Screening crystals that contain tantalum by density of states near the Fermi level

Goal: find which of 13 crystals that contain tantalum has a density of states near the Fermi level of 0.40 states/eV per atom, within 0.01 states/eV per atom. We calculate the density of states near the Fermi level one candidate at a time with PBEsol in Quantum ESPRESSO 7.5. The structures used here were relaxed with r2SCAN first.

We already have the mean atomic mass for all candidates, listed here:

```
candidate,structure,mean atomic mass (u)
Hf2Ta2NbC5,Imm2,87.18
TaNbSe5,Pm,95.53
ZrTaVSi6,P2,54.63
TiTaNbC3,I4mm,59.63
TaNb3Mo2C3,P3m1,76.40
TaInAg2O5,P4mm,65.72
Ta3WN2,Imm2,125.78
TaWC2,Pmm2,97.20
Ti2Ta2NbC5,Imm2,61.06
TaCu,R-3m,122.25
TaWMo2P4,Pmm2,85.07
TaNbS5,Pm,62.02
TaWMo2N4,Pmm2,76.59
```

For crystals that contain tantalum, past results show mean atomic mass and density of states near the Fermi level mostly rising together: a higher mean atomic mass, a higher density of states near the Fermi level. That steers the search.

We started with TaInAg2O5. Its density of states near the Fermi level comes out at 0.06 states/eV per atom. Below target. Next is TaWC2, with a higher mean atomic mass (97.20 u). Result: 0.62 states/eV per atom. The linear estimate points to a mean atomic mass of about 84.83 u. Closest among the rest is TaWMo2P4, with 85.07 u. Result: 0.44 states/eV per atom. The last result is above the target, so the search moves to a lower mean atomic mass. TaWMo2N4, with 76.59 u, gives 0.46 states/eV per atom. That went the wrong way for TaWMo2N4. Mean atomic mass clearly isn't the whole story, but the search goes on. Since the value exceeds the target, the next candidate is TaNb3Mo2C3, whose mean atomic mass is lower at 76.40 u. Its result is 0.41 states/eV per atom. That settles it: this is the crystal we were looking for.